**Finding the pressure at which Zr (hcp) reaches a target mean nearest-neighbour distance**

Exercise: at which pressure does the mean nearest-neighbour distance of Zr (hcp) reach 3.1204 Å, within 0.0040 Å? Calculations with PET-OMAD-S in UPET answer this. The available settings are limited to 0, 2, 4 and 6 GPa.

At 2 GPa, the first run gives 3.1284 Å. The value is too high. We know that pressure usually brings the atoms closer together, so 4 GPa is the setting to try, and it yields 3.1101 Å. The search ends without a match: 2 GPa and 4 GPa are neighbouring settings whose results bracket 3.1204 Å, yet both miss the tolerance. Closest is 2 GPa (3.1284 Å). Linear interpolation places 3.1204 Å at about 2.9 GPa.